Mean nearest-neighbour distance of crystals of three elements and selection of a candidate

A crystal with a mean nearest-neighbour distance of 1.6559 Å, within a tolerance of 0.0400 Å, is sought among 13 crystals of three elements. Calculations are performed one crystal at a time, with PBEsol in VASP 6.6.1. Known values of the mean atomic mass for all candidates are given in the following table.

| candidate | mean atomic mass (u) |
|---|---|
| PrIn5Rh (P4/mmm) | 116.8 |
| Na2GeS3 (Cmc2_1) | 35.8 |
| CuSnBi2 (Pm) | 150.1 |
| CuIrF8 (Imm2) | 40.8 |
| TiSiO4 (Ima2) | 23.3 |
| AlGa2As3 (I-4m2) | 65.2 |
| NiCu3Ru (I4mm) | 70.1 |
| Cd6Te5Se (P3m1) | 116.0 |
| BaTiS3 (P6_3/mmc) | 56.3 |
| SnBiF (P-6m2) | 115.6 |
| Ta2Cu5Rh (Amm2) | 97.8 |
| BaTaO3 (P6_3/mmc) | 73.3 |
| Fe2Ni2Ru (I4mm) | 66.0 |

Among crystals of three elements, a higher mean atomic mass has mostly been found together with a larger mean nearest-neighbour distance in earlier results, and the search is guided accordingly. A first calculation for CuSnBi2 gave a mean nearest-neighbour distance of 2.8482 Å. Since the value was above the target, TiSiO4 was tried next, with a lower mean atomic mass of 23.3 u. The result was 1.6811 Å. The result lies within the tolerance, and the crystal is taken as the one that was looked for.